Which of 11 crystals of four elements has a longitudinal speed of sound of 6.21 km/s, within 0.20 km/s? The longitudinal speed of sound is calculated one candidate at a time with r2SCAN+rVV10 in VASP.

The table below lists the volume per atom of each candidate from earlier calculations.

```
candidate   structure  volume per atom (Å³)
Ba2ZrPbO6        I4/m                15.120
MgCdSeS          Pmm2                25.401
MgCdHgSe3        P3m1                27.901
InBSbP            R3m                21.727
Ba2NiMoO6       Fm-3m                12.902
AlGaBiP          Pmm2                25.359
Sc2AlInN4        Cmmm                10.938
MgCdHgS3         P3m1                24.424
Y6AlGaC2        Fm-3m                22.960
YSc2AlN4         P2/m                11.552
Al2In2SbP3         Pm                24.881
```

The choice is guided by earlier results for crystals of four elements. In these, the longitudinal speed of sound is mostly lower where the volume per atom is larger.

1. We start with AlGaBiP, which gives 4.48 km/s.
2. This is too low. A crystal with a smaller volume per atom is next: InBSbP, with 21.727 Å³. It gives 5.22 km/s.
3. From a straight line through the last two points, the target lies near a volume per atom of 16.868 Å³. We take Ba2ZrPbO6, at 15.120 Å³, and get 5.72 km/s.
4. The value is below the target, so we pick a smaller volume per atom. Ba2NiMoO6 has 12.902 Å³ and gives 6.18 km/s.

This is the crystal sought. The search ends after four runs.